This section searches 13 aluminium vacancies for a defect formation energy of 12.4 eV, within 0.4 eV. Each candidate is calculated in turn with PBEsol in the unnamed plane-wave code. The outward shift of the neighbours of each candidate is known from earlier calculations. The table lists these values.

| candidate | crystal structure | defect | mean outward shift of neighbours (Å) |
|---|---|---|---|
| ScAl2GaN4 | Pm | Al vacancy (site 2 of 2), cell of 31 atoms | 0.25 |
| TaVAl2O8 | Cm | Al vacancy (site 1 of 2), cell of 35 atoms | 0.13 |
| Al2Cd3SnO8 | Cm | Al vacancy (site 2 of 2), cell of 27 atoms | 0.22 |
| Al3Rh2Ru | P4/mmm | Al vacancy (14-fold site), cell of 23 atoms | -0.02 |
| ScAlN2 | C2/m | Al vacancy (site 2 of 2), cell of 23 atoms | 0.15 |
| AlCo | CsCl type | Al vacancy, cell of 31 atoms | -0.01 |
| ScAl3O6 | R3 | Al vacancy (site 3 of 3), cell of 39 atoms | 0.17 |
| Sc2AlInO6 | R3 | Al vacancy, cell of 39 atoms | 0.25 |
| Al2AsP | Cm | Al vacancy (site 1 of 6), cell of 47 atoms | -0.16 |
| AlCoAg | I4mm | Al vacancy, cell of 26 atoms | -0.35 |
| Al3CoRhRu | Amm2 | Al vacancy (next to 2 Co, 4 Rh and 2 Ru), cell of 23 atoms | -0.03 |
| Ta2NbAl12W | Pmmm | Al vacancy (site 5 of 6), cell of 31 atoms | -0.04 |
| AlGa3P2N2 | Cm | Al vacancy, cell of 31 atoms | 0.25 |

Among aluminium vacancies, a larger outward shift of the neighbours mostly goes with a higher defect formation energy. The search uses this to pick candidates.

The Al vacancy in Al2Cd3SnO8 is calculated first. It gives 11.5 eV. The result is too low. So the search turns to a larger outward shift of the neighbours. The choice is the Al vacancy in Sc2AlInO6, at 0.25 Å. Its result is 12.5 eV. This is within the tolerance. This crystal is the one sought.